Which value of the biaxial strain in the (001) plane gives TiC (rock salt) the wanted electron mean free path at 300 K

We sought the biaxial strain in the (001) plane at which the electron mean free path at 300 K of TiC (rock salt) reaches 20.3 nm, within 0.3 nm. The electron mean free path at 300 K was calculated with r2SCAN in the unnamed plane-wave code. Only -1.6, -0.8, 0, +0.8 and +1.6 % are available as settings for the runs.

Starting at −0.8 %, we obtain 24.3 nm. This is too high. To find the direction, we made a second run at 0 %, which gives 23.2 nm.

The linear estimate is +2.11 %. The nearest setting we can use is +1.6 %. It gives 20.4 nm. The result is close enough to 20.3 nm, so no further runs were needed.